# ZrTiO4 (Cmmm): biaxial strain in the (100) plane required for a given volume per atom

The biaxial strain in the (100) plane is sought at which ZrTiO4 (Cmmm) has a volume per atom of 11.53 Å³ (tolerance 0.03 Å³). Runs are done with PBEsol in VASP 6.6.1. Calculations are restricted to the settings -1.6, -0.8, 0, +0.8 and +1.6 %.

The initial calculation is made at -0.8 % and returns 11.39 Å³. Status: the value is too low. It is known that stretching a crystal usually gives it more volume. Setting 0 % lies on the side this indicates, and its result is 11.53 Å³. That meets the target of 11.53 Å³ within the set tolerance, so no further runs are needed.